### Searching crystals that contain antimony for a target maximum zone-centre phonon frequency without LO shift

Which of 11 crystals that contain antimony has a maximum zone-centre phonon frequency without LO shift of 116 cm⁻¹, within 8 cm⁻¹? We calculate the maximum zone-centre phonon frequency without LO shift for one candidate at a time, with revPBE+D3(BJ) in CP2K. We already know the mean nearest-neighbour distance of every candidate from earlier calculations. Here they are.

| candidate | mean nearest-neighbour distance (Å) |
|---|---|
| TlSbI4 (Cmmm) | 3.0821 |
| SnPbSbP (R3m) | 2.6440 |
| In2SbAs (P-4m2) | 2.7046 |
| Al2SbP (R-3m) | 2.5747 |
| InSb (wurtzite) | 2.8256 |
| AlInSbAs (Pm) | 2.5564 |
| CuAuSb2 (P-3m1) | 2.6824 |
| Ba2SbI (P4/mmm) | 3.4695 |
| In2SbP (R3m) | 2.6224 |
| AuSbS2 (P4mm) | 2.5188 |
| AlSb (wurtzite) | 2.6421 |

Earlier data on crystals that contain antimony show a trend. Those with a larger mean nearest-neighbour distance mostly have a lower maximum zone-centre phonon frequency without LO shift. We let this trend guide the search. We start with Al2SbP. The result is 334 cm⁻¹. We need a lower value, so we move to a larger mean nearest-neighbour distance. Ba2SbI has 3.4695 Å and gives 118 cm⁻¹. This is within the tolerance of the target, and the search stops after two runs.